Exercise: which of 10 crystals of space group Pmmm that contain silicon has a density of states near the Fermi level of 0.42 states/eV per atom, within 0.01 states/eV per atom? The density of states near the Fermi level is calculated one candidate at a time with SCAN in VASP. Structural relaxation was carried out separately, with PBE, prior to these calculations.

Known values of the mean atomic mass for the candidates are as follows.

| candidate | mean atomic mass (u) |
|---|---|
| Zr3NbSi4 | 60 |
| Zr2TiVSi4 | 49 |
| Ta2ZnSi | 114 |
| ZrTiSi2 | 49 |
| Ti2SiGe | 49 |
| HfTiSi2 | 71 |
| Ti3TaSi2Ge2 | 66 |
| Ta3NbSi4 | 94 |
| Ti3NbSi4 | 44 |
| Cu3SiTe | 69 |

For crystals of space group Pmmm that contain silicon, earlier results indicate that the density of states near the Fermi level is mostly lower where the mean atomic mass is higher. The choice of candidates follows this trend.

The first run concerns Cu3SiTe and gives 0.45 states/eV per atom.

The value exceeds the target, so the choice moves to a higher mean atomic mass. Ta3NbSi4 (94 u) gives 0.42 states/eV per atom.

This crystal is the one sought, and the search ends.